Matching a chosen volume per atom within a set of crystals of space group R32

Goal of this workflow: among 11 crystals of space group R32, find one whose volume per atom is within 0.300 Å³ of 16.528 Å³. The candidates are calculated one at a time in VASP at the PBEsol level. To guide the choice, here is the known mean atomic mass of each candidate.

```
candidate	mean atomic mass (u)
AlGaB2O6	21.4
CaHfAl2O6	36.9
Co5Os	80.8
LaSc2BiO6	53.4
ScAl3O6	22.2
Lu2YTiO6	58.3
KLiBi2O6	56.0
SrSc2HfO6	45.2
AlAu5	168.6
AlGa3O6	33.2
SnPbBi2O6	84.0
```

In earlier results for crystals of space group R32, the volume per atom was mostly larger where the mean atomic mass was higher. We use that to pick the next candidate.

We start with Co5Os, which gives 10.751 Å³.

Below target. Going to a higher mean atomic mass, we calculate AlAu5 (168.6 u) and get 16.646 Å³.

Since the value is within the tolerance, this is the crystal the search was meant to find.